At which strain along [110] under uniaxial stress does the mean nearest-neighbour distance of ScInN2 (P4/mmm) reach 2.282 Å, within 0.001 Å? We answer this with PBE calculations in GPAW. We can run the calculation only at 0, +1.2, +2.4 and +3.6 %.

The search opens with a run at 0 %. It yields 2.296 Å.

With the first run at the outermost setting and its value too high, all remaining settings lie on a single side. The calculation therefore continues with +2.4 %, which yields 2.282 Å.

The value falls within the tolerance, which concludes the search.